The question considered is which biaxial strain in the (0001) plane brings the minimum direct gap of Mg2TiGeO6 (R3) to 3.29 eV, with a tolerance of 0.02 eV. It is answered by PBEsol calculations in VASP. The search is restricted to the computed settings, namely 0, +1.2, +2.4 and +3.6 %.

A first calculation at +2.4 % gives 3.11 eV.

The value is too low, and a single point does not indicate the direction of change. A second run at +3.6 % gives 2.91 eV.

A straight line through the last two runs reaches the target at about +1.3 %. The nearest available setting is +1.2 %, which gives 3.24 eV.

The previous step approached the target without reaching it. A run further on, at 0 %, yields 3.30 eV.

As the result falls within the tolerance, the search is complete.

By interpolation between runs, the setting for exactly 3.29 eV is about +0.20 %.